# Target density: a search over crystals of two elements

We search 11 crystals of two elements for a density of 2.32 g/cm³, within 0.20 g/cm³. Each candidate is calculated in turn with PBE+D4 in the unnamed plane-wave code. The candidates and their known mean atomic mass are listed here.

| candidate | mean atomic mass (u) |
|---|---|
| MgC2 (P4_2/mnm) | 16.1 |
| CdSe (zinc blende) | 95.7 |
| AlP (zinc blende) | 29.0 |
| TiC (rock salt) | 29.9 |
| PbS2 (R3m) | 90.4 |
| CdO (rock salt) | 64.2 |
| PbTe (CsCl type) | 167.4 |
| ZrS (rock salt) | 61.6 |
| Cu3N (ReO3 type) | 51.2 |
| RbCl (rock salt) | 60.5 |
| KCl (zinc blende) | 37.3 |

Earlier results for crystals of two elements show that those with a higher mean atomic mass mostly have a higher density. This guides the choice.

1. A first calculation on PbTe gives 8.60 g/cm³.
2. This is too high. A crystal with a lower mean atomic mass is next: RbCl, with 60.5 u. It gives 2.77 g/cm³.
3. The linear estimate for the mean atomic mass is about 52.2 u. Cu3N comes closest among the remaining candidates, at 51.2 u. Result: 6.26 g/cm³.
4. The result for Cu3N moved away from the target, against the rule of thumb. The mean atomic mass is not all that counts. The search continues. To bring the value down, a crystal with a lower mean atomic mass is chosen. This is MgC2 (16.1 u), which gives 2.08 g/cm³.
5. Drawing a straight line through the last two results gives a mean atomic mass near 18.1 u. Next is AlP, with 29.0 u. It gives 2.38 g/cm³.

This crystal matches the target. No further candidates are needed.